In this exercise, the share of Zn replaced by Ni is varied until the lattice parameter c of MgZnO2 (P3m1) lies within 0.010 Å of 5.191 Å. The lattice parameter c is calculated with SevenNet-0 in SevenNet 0.13.0. For this exercise, the available settings are limited to 0, 25, 50 and 75 %.

At 75 %, the first run gives 4.231 Å. Since the starting setting was an extreme one and its result came out too low, the search can only move in one direction. Trying 50 % gives 5.168 Å.

That moved in the right direction, though not far enough. Going further, to 0 %, gives 5.220 Å. A straight line through the last two runs reaches the target at about 28 %. The nearest available setting is 25 %, which gives 5.194 Å. That is close enough to 5.191 Å to lie within the tolerance, so the search stops after four runs.